We look among 12 crystals of space group P4/mmm for one with a density of 7.500 g/cm³, to within 0.300 g/cm³. Each candidate is calculated separately with r2SCAN in the unnamed code.

The mean atomic mass is already known for every candidate and is listed below.

| candidate | mean atomic mass (u) |
|---|---|
| Ti4CN3 | 30.69 |
| Li2MgSb | 39.99 |
| TiTaC2 | 63.21 |
| TiTaW2 | 149.12 |
| AlFe6SnC2 | 50.48 |
| Na4Mg2CS2 | 24.08 |
| Sr2ZrTiO6 | 41.03 |
| NaMg2Ta3O10 | 48.40 |
| BaCaSn2O6 | 51.08 |
| Sr6CSN2 | 59.78 |
| Li5TiAs2N | 27.38 |
| Ba2HfTiO6 | 59.70 |

For crystals of space group P4/mmm, previous results indicate that the density mostly rises with the mean atomic mass: a higher mean atomic mass tends to mean a higher density. The choice of candidate follows this trend. The calculation for Na4Mg2CS2, our first candidate, returns 1.966 g/cm³. To bring the value up toward the target, we try a higher mean atomic mass. TiTaC2, at 63.21 u, gives 9.851 g/cm³. The last two results, joined by a straight line, indicate a mean atomic mass of about 51.54 u. The next candidate is therefore BaCaSn2O6, whose mean atomic mass of 51.08 u is closest, and the calculation gives 6.277 g/cm³. According to a straight line through the two most recent results, the target corresponds to a mean atomic mass of about 55.23 u. The candidate closest to this value is Ba2HfTiO6, with 59.70 u, and it produces 7.239 g/cm³. This is close enough to the target, and the search among the candidates ends here after four runs.